### Locating a crystal of a given refractive index among crystals that contain zinc

The study searches 9 crystals that contain zinc for one with a refractive index of 2.62, within 0.03. We compute the refractive index for one candidate after another, using PBE in VASP.

The following table collects the minimum direct gap of the candidates, taken from earlier calculations.

| candidate | minimum direct gap (eV) |
|---|---|
| Mg5ZnO6 (P2/m) | 3.56 |
| MgZnTe2 (Pmc2_1) | 1.54 |
| Zn2BeTeS2 (Imm2) | 1.38 |
| Zn3Se2S (Imm2) | 1.35 |
| ZrZnO3 (R3c) | 3.56 |
| CaZn3S4 (Amm2) | 1.98 |
| CaZnCdS3 (P3m1) | 1.54 |
| LiZnP (half-Heusler) | 1.52 |
| Mg3ZnO4 (Pm-3m) | 3.18 |

The choice follows a trend in earlier results for crystals that contain zinc: a larger minimum direct gap usually comes with a lower refractive index.

The first candidate is CaZnCdS3, and its refractive index comes out as 2.29.

The value falls short, so we move to Zn3Se2S, with a smaller minimum direct gap of 1.35 eV. It returns 2.62.

This crystal is the one the search looks for, so it ends here.